### Search over strain along [001] under uniaxial stress for a chosen minimum direct gap in YSc2InN4 (I-4m2)

The question is which strain along [001] under uniaxial stress gives YSc2InN4 (I-4m2) a minimum direct gap of 1.048 eV, within 0.006 eV. It is answered by calculations with r2SCAN, carried out in VASP. Each structure had first been relaxed with PBEsol. Calculations are available only at the following settings: -3, -2, -1 and 0 %.

Starting at 0 %, the result is 1.162 eV. The first run was made at a setting at one end of the range, and its value was too high, so only settings on one side remain. The next run therefore uses -2 %, which gives 1.105 eV. The step was in the right direction but fell short. A run further on, at -3 %, yields 1.048 eV. This value is acceptable, being within the tolerance, and the search concludes with three runs in all.